The question: at which pressure does the mean nearest-neighbour distance of Cs2InAuBr6 (Fm-3m) reach 2.9776 Å, within 0.0030 Å? We answer it with rev-vdW-DF2 calculations in CP2K. Only 0, 0.5, 1 and 2 GPa can be used as settings.

The search begins at 1 GPa, where the value is 2.9639 Å. So far the value is too low. Physics helps here: pressure usually brings the atoms closer together. The next run therefore uses 0.5 GPa and gives 2.9783 Å. This is within the tolerance. The search ends after two runs.